Target lattice parameter a of GeC (P6_3/mmc) and the corresponding pressure

Calculations with LDA in GPAW were used to find the pressure at which GeC (P6_3/mmc) attains a lattice parameter a of 3.2067 Å, within 0.0004 Å. Runs are restricted to the settings 0, 0.5, 1, 1.5 and 2 GPa.

At 0 GPa, the first calculation yielded 3.2129 Å.

Because pressure usually shortens the lattice parameters, a value that is too high indicates on which side the next setting should lie. Accordingly, 0.5 GPa was tried, with a result of 3.2108 Å.

A linear estimate from the last two runs places the target near 1.48 GPa. The run was made at 1.5 GPa, the closest setting available, and gave 3.2067 Å.

This result is within the tolerance, so the search was concluded.

The runs described above are listed in the following table in the order in which they were performed.

| pressure (GPa) | a (Å) |
|---|---|
| 0 | 3.2129 |
| 0.5 | 3.2108 |
| 1.5 | 3.2067 |